Finding the share of Se replaced by S that gives BiSb3Te3Se3 (Cm) a chosen volume per atom

For BiSb3Te3Se3 (Cm), the question is which share of Se replaced by S gives a volume per atom of 29.45 Å³ within 0.06 Å³. It is answered with MACE-MPA-0+D3(BJ) calculations, run in MACE. For this question the available settings are 0, 16.7, 66.7, 83.3 and 100 %. No other values can be computed.

Starting at 16.7 %, the calculation gives 29.24 Å³.

The value is below the target, and a single run does not show which way to go. A second run at 0 % gives 29.42 Å³. This meets the target of 29.45 Å³ within the tolerance, and no further runs are needed.